### Exercise: a search through gallium-doped crystals for a chosen substitution energy

Here we search for a substitution energy of 2.38 eV, within 0.20 eV, among 15 gallium-doped crystals. Candidates are calculated one at a time with r2SCAN in the unnamed plane-wave code.

We start from the change in volume per atom of each candidate, which earlier calculations provide. The values are collected below.

```
candidate	crystal structure	defect	change in volume (%)
Sc6In2CN	Fm-3m	Ga-doped, cell of 40 atoms	-0.67
CoSi2	fluorite	Ga-doped, cell of 24 atoms	3.26
Ge3SnC4	Pm	Ga-doped, cell of 32 atoms	0.16
Cs2PtI6	Fm-3m	Ga-doped, cell of 36 atoms	-0.54
ZnCd3Te2S2	Cmm2	Ga-doped, cell of 32 atoms	1.11
Ba3Zn2Au2P4	P-3m1	Ga-doped, cell of 44 atoms	0.18
ZnCu2SiSe4	I-4	Ga-doped, cell of 32 atoms	1.42
SiGe6C	P3m1	Ga-doped, cell of 32 atoms	-0.26
MgZnSe2	R3m	Ga-doped, cell of 28 atoms	1.62
In2CS	R3m	Ga-doped, cell of 52 atoms	-0.84
Si3GeO8	P2/m	Ga-doped, cell of 48 atoms	1.72
Si2Ge	Cm	Ga-doped, cell of 24 atoms	0.60
AlAs	NiAs type	Ga-doped, cell of 48 atoms	0.27
In2Si2O7	Fd-3m	Ga-doped, cell of 44 atoms	2.06
Ba2ZrTiO6	Amm2	Ga-doped, cell of 40 atoms	-0.13
```

To choose the next candidate, we use a trend seen in earlier results for gallium-doped crystals: those with a larger change in volume per atom mostly have a higher substitution energy.

1. We start with Ga-doped Ba3Zn2Au2P4. Its substitution energy is 0.48 eV.
2. That is too low, so the next candidate should have a larger change in volume per atom: Ga-doped ZnCd3Te2S2, with 1.11 %. It gives 1.19 eV.
3. Since we are below the target, we move to a larger change in volume per atom and try Ga-doped MgZnSe2, with a change in volume per atom of 1.62 %. This gives 1.51 eV.
4. Fitting a straight line through the last two results, the target lies near a change in volume per atom of 3.01 %. So we try Ga-doped CoSi2, with a change in volume per atom of 3.26 %, and obtain 2.28 eV.

This is within the tolerance, so this crystal is the one we were looking for.